The elastic constant C44 of crystals that contain gold: a targeted search

The question is which of 11 crystals that contain gold has an elastic constant C44 of 62.59 GPa, within 2.00 GPa. We calculate the elastic constant C44 for one candidate at a time, with PBEsol in VASP.

For each candidate, the volume per atom is known from previous calculations, as listed here.

```
candidate    structure  volume per atom (Å³)
AuIrSe2           R-3m                21.925
InAuTe2          I-42d                32.608
CoAuSn2          P-3m1                18.922
ZrAu2           I4/mmm                18.240
VAu             P4/nmm                15.029
Rb2NaAuO        P4/mmm                27.961
YAu2            I4/mmm                20.154
Sr2AuP         Heusler                25.509
Na2AuSn          F-43m                20.963
InCu2Au         P4/mmm                15.053
Au2Bi      cubic Laves                20.862
```

To guide the choice, we rely on a trend seen in earlier results for crystals that contain gold: where the volume per atom is larger, the elastic constant C44 is mostly lower.

The first candidate is InCu2Au. Its elastic constant C44 comes out as 66.15 GPa.

That is too high, so a crystal with a larger volume per atom is next: ZrAu2, with a volume per atom of 18.240 Å³. It gives 68.62 GPa.

ZrAu2 does not follow the rule of thumb: its result lies further from the target. This shows that the volume per atom is not all that matters. The search continues. Since we are above the target, we move to a larger volume per atom. YAu2, at 20.154 Å³, gives 38.98 GPa.

A straight line through the two latest points gives a volume per atom of about 18.629 Å³. The nearest candidate left is CoAuSn2 (18.922 Å³), which gives 61.38 GPa.

The search is complete: this is the crystal we were after, found after four runs.